# Finding the strain along [010] under uniaxial stress at which CuBiSCl2 (Cmcm) reaches a target band gap

We sought the strain along [010] under uniaxial stress at which the band gap of CuBiSCl2 (Cmcm) reaches 0.532 eV, within 0.008 eV, using PBEsol calculations in GPAW 26.7.0. The crystal structures used in these calculations had previously been relaxed at the PBE level. Runs can be carried out only at -3, -2, -1 and 0 %, with no intermediate settings.

The search starts at 0 % with a result of 0.587 eV. With the first run placed at one end of the range of settings and its result too high, all remaining candidates lie on a single side. Among them, -2 % comes next, and it gives 0.509 eV. According to a linear estimate from the last two runs, the target is reached at about -1.4 %. At -1 %, the closest available setting, we find 0.548 eV. The search ends without a setting inside the tolerance. The neighbouring settings -2 % and -1 % give results on either side of 0.532 eV, and of these, -1 % is the closer, with 0.548 eV. Linear interpolation between the two gives about -1.4 % for the target.

Each of the runs mentioned above appears in the table below, which preserves the order of execution.

| strain (%) | band gap (eV) |
|---|---|
| 0 | 0.587 |
| -2 | 0.509 |
| -1 | 0.548 |